Finding a crystal with a target effective hole mass among crystals that contain aluminium

Here we search among 8 crystals that contain aluminium for a crystal with an effective hole mass of 0.483 mₑ, give or take 0.020 mₑ. Each candidate is calculated separately with PBEsol+D3 in GPAW 26.7.0. For these calculations we started from crystal structures that had been relaxed with PBEsol. Earlier calculations have already provided the minimum direct gap for every candidate, as shown in the table below.

| candidate | structure | minimum direct gap (eV) |
|---|---|---|
| Al7InN8 | Cm | 2.6 |
| Al4As3P | Amm2 | 1.3 |
| Al4AsP3 | Cm | 1.6 |
| Al3InP4 | P-4m2 | 1.5 |
| Ga3AlN4 | Pm | 2.5 |
| Al2InAsP2 | P3m1 | 1.6 |
| Al7GaN8 | Cm | 3.8 |
| Al2GaInN4 | P3m1 | 1.2 |

Earlier work on crystals that contain aluminium shows a trend that helps here, since a larger minimum direct gap tends to come with a larger effective hole mass. Following this trend, we can pick the next candidate more sensibly.

We begin with Al3InP4, whose effective hole mass comes out as 0.305 mₑ.

The result is too low. Following our rule, we turn to Ga3AlN4, which has a larger minimum direct gap of 2.5 eV, and obtain 0.492 mₑ.

So this is the crystal we were looking for, with a result close enough to 0.483 mₑ. The search took two runs.